# Tuning the density of CsPbBr2Cl (P4/mmm) through the biaxial strain in the (100) plane

I looked for the biaxial strain in the (100) plane at which CsPbBr2Cl (P4/mmm) has a density of 4.45 g/cm³, within 0.01 g/cm³. The runs used r2SCAN in VASP 6.6.1. Keep in mind that the settings are limited to -1.6, -0.8, 0, +0.8 and +1.6 %.

I began with a run at 0 %. It came out at 4.43 g/cm³. The value so far is too low. We know that stretching a crystal usually lowers its density. So I tried -1.6 % next. It gives 4.55 g/cm³. The target sits between what -1.6 % and 0 % gave. A run at -0.8 %, between them, gave 4.49 g/cm³. Between -0.8 % and 0 % there is no other setting. The target of 4.45 g/cm³ is between their results, yet neither is within the tolerance. So I stop here. The closest is 0 %, at 4.43 g/cm³. Interpolating gives about -0.27 %.